**Finding the right biaxial strain in its plane for a chosen minimum direct gap in WMoS4 (single layer)**

Our target is a minimum direct gap of 2.22 eV for WMoS4 (single layer), within 0.01 eV, and the setting to vary is the biaxial strain in its plane. Each run is an HSEsol calculation in VASP. Each structure had first been relaxed with PBEsol, a separate method from that used for the calculations themselves. The choice is limited, as the calculations can be carried out only at -1.5, -0.75, 0, +0.75 and +1.5 %.

The opening run is made at 0 % and returns 2.41 eV.

That is too high, and a single run does not show which way to go, so a second is made at -1.5 %. It gives 2.49 eV.

That moved away from the target, so we turn round and try +0.75 % on the other side, which gives 2.31 eV.

A straight line through the last two runs reaches the target at about +1.87 %. The nearest available setting is +1.5 %, which gives 2.22 eV.

The result is within the tolerance, so the search finishes after four runs.